At which thickness of a film with (110) faces does the surface energy of InAs (zinc blende) come to 0.549 J/m², within 0.001 J/m²? We settle this by calculations with PBEsol in VASP. Calculations are available only at the following settings: 4.3, 8.6, 12.9 and 17.2 Å.

The search opens with a run at 12.9 Å, which gives 0.547 J/m². Being below the target, this result calls for a second run to find the trend. At 17.2 Å we obtain 0.549 J/m². This is close enough to 0.549 J/m² to end the search, which took two runs in total.